Goal: find, among 12 crystals of four elements, one with a maximum zone-centre phonon frequency without LO shift of 198.3 cm⁻¹ (±20.0 cm⁻¹). Each candidate is calculated in turn with PET-OMat-S in UPET.

Previous calculations provide the bulk modulus for each candidate, listed below.

```json
[
  {"candidate": "TaNbWC3 (P3m1)", "bulk modulus (GPa)": 326.3},
  {"candidate": "AlPd6BBi (P-6)", "bulk modulus (GPa)": 134.7},
  {"candidate": "FeCo2PdB4 (Pm)", "bulk modulus (GPa)": 265.1},
  {"candidate": "AlInCo6N2 (P4/mmm)", "bulk modulus (GPa)": 189.4},
  {"candidate": "Cs2ZnPbBr6 (P4/mmm)", "bulk modulus (GPa)": 19.3},
  {"candidate": "Fe3CoNiPd (Cm)", "bulk modulus (GPa)": 153.7},
  {"candidate": "InCuAgPd (P3m1)", "bulk modulus (GPa)": 91.1},
  {"candidate": "Ba2NbInO6 (P4/mmm)", "bulk modulus (GPa)": 129.8},
  {"candidate": "ZrHf4CN4 (R3m)", "bulk modulus (GPa)": 240.1},
  {"candidate": "GaInBiAs (R3m)", "bulk modulus (GPa)": 40.7},
  {"candidate": "Cu3Ag7Pd2Sn4 (Pm)", "bulk modulus (GPa)": 85.3},
  {"candidate": "Zn2Cd3HgS6 (Cm)", "bulk modulus (GPa)": 56.1}
]
```

The choice uses a trend from earlier results for crystals of four elements: where the bulk modulus is higher, the maximum zone-centre phonon frequency without LO shift is mostly higher too.

The first candidate is Ba2NbInO6, with a maximum zone-centre phonon frequency without LO shift of 693.5 cm⁻¹.

Since the value is too high, the next candidate is Cs2ZnPbBr6, whose bulk modulus is lower (19.3 GPa). Result: 204.0 cm⁻¹.

So this one matches 198.3 cm⁻¹, and the search ends here.